**Finding the thickness of a film with (001) faces that gives HfTi2N3 (Immm) a target work function**

The goal is a work function of 2.856 eV, within 0.005 eV, for HfTi2N3 (Immm), and the setting we vary is the thickness of a film with (001) faces. All runs use RPBE in SIESTA. These calculations start from structures that had already been relaxed with PBE. Runs are only possible at the following settings: 4.6, 9.3, 13.9 and 18.5 Å.

Starting from 13.9 Å, the result is 2.865 eV.
The value is too high, and one run cannot show which direction helps, so we add a run at 18.5 Å, giving 2.853 eV.
With that, the result sits within the tolerance of the target, and the search closes after two runs.